### Finding the share of V replaced by Nb that gives HfV3O8 (Pmmm) a chosen density

At what share of V replaced by Nb does the density of HfV3O8 (Pmmm) reach 5.8 g/cm³, within 0.1 g/cm³? We answer this with calculations using PET-OMat-S in UPET 0.3.1. Only the following settings are available for runs: 0, 33.3, 66.7 and 100 %.

The run at 66.7 % comes first and gives 6.2 g/cm³. Too high, but a single point says nothing about the slope. We therefore run at 0 %, which gives 5.8 g/cm³. The value falls within the tolerance, so no further runs are needed. In all, the search took two runs.